Among 9 crystals that contain sodium, the aim was to find one whose band gap is 4.17 eV, give or take 0.20 eV. Each candidate was calculated in turn with r2SCAN, using GPAW.

Earlier calculations already give us the mean nearest-neighbour distance for every candidate, listed here:

```
candidate           mean nearest-neighbour distance (Å)
Na3Sb (Pmm2)                                     3.2565
NaPb3 (Cu3Au type)                               3.4553
Na3VSe4 (I-43m)                                  2.5581
NaTi2BiO6 (C2/m)                                 1.9394
NaLiGa2Te4 (I-4)                                 2.7008
Na2CO3 (C2/m)                                    1.6647
NaS (P-62m)                                      2.5055
NaCuS (P4/nmm)                                   2.5792
Na2HCl (R-3m)                                    2.5901
```

I chose candidates with one trend in mind: in earlier results for crystals that contain sodium, those with a larger mean nearest-neighbour distance tend to have a smaller band gap. I started with NaCuS, which came out at 0.84 eV. The value falls short, which calls for a smaller mean nearest-neighbour distance. Na2CO3, with 1.6647 Å, gave 4.84 eV. A linear estimate from the last two points suggests a mean nearest-neighbour distance of roughly 1.8179 Å. The closest remaining candidate is NaTi2BiO6 at 1.9394 Å, which gave 3.08 eV. No luck, I'm sorry to say. The search is done, and whilst the results and the guiding rule suggest a mean nearest-neighbour distance somewhere from 1.6647 Å to 1.9394 Å, there isn't an untried candidate within those bounds. Of everything tested, Na2CO3 came nearest, at 4.84 eV.